**Finding the biaxial strain in the (0001) plane that gives TaNbCo6 (P-6m2) a wanted mean nearest-neighbour distance**

Question: at what biaxial strain in the (0001) plane is the mean nearest-neighbour distance of TaNbCo6 (P-6m2) equal to 2.4103 Å, within 0.0050 Å? Method: PBEsol calculations with VASP. The choice is limited to -2.4, -1.2, 0, +1.2 and +2.4 %, the only settings at which runs can be made.

At -2.4 %, the first result is 2.4005 Å. The value is too low. Since stretching a crystal usually moves its atoms apart, the next setting to try is 0 %, which gives 2.4480 Å. The runs at -2.4 % and 0 % lie on either side of the target, so we go to -1.2 % between them and get 2.4245 Å. The target 2.4103 Å falls between the results of the neighbouring settings -2.4 % and -1.2 %. Both are outside the tolerance, so no setting succeeds. The nearest is -2.4 % with 2.4005 Å, and a line through both results crosses the target at roughly -1.9 %.